The question here is which of 10 crystals that contain lutetium has a band gap of 4.56 eV, within 0.20 eV. We calculate the band gap for one candidate at a time, using LDA in GPAW. All structures used here were first relaxed with PBE. We start from the known mean atomic mass of each candidate, listed here.

| candidate | structure | mean atomic mass (u) |
|---|---|---|
| La2LuScO6 | P3m1 | 59.4 |
| Rb2LaLuS4 | C2/m | 76.6 |
| LaLu2BiO6 | P-3m1 | 79.4 |
| LaLuO3 | P3m1 | 72.4 |
| LaLuMgO4 | I4mm | 57.5 |
| LaLuAl2O6 | Imm2 | 46.4 |
| Lu3Ga5Ni | P-62m | 103.6 |
| LuH2Cl | P6/mmm | 53.1 |
| LuScTa2O8 | Imm2 | 59.2 |
| LuYSi2O7 | C2 | 39.3 |

In crystals that contain lutetium, as earlier results show, the band gap mostly decreases as the mean atomic mass becomes higher. This served as our guide in the search.

1. First we calculate La2LuScO6 and obtain 3.42 eV.
2. The last result falls short, so we go to LaLuAl2O6, where the mean atomic mass is lower (46.4 u). The calculation gives 4.36 eV.

This crystal is the one the search was after. Finding it took two runs in total.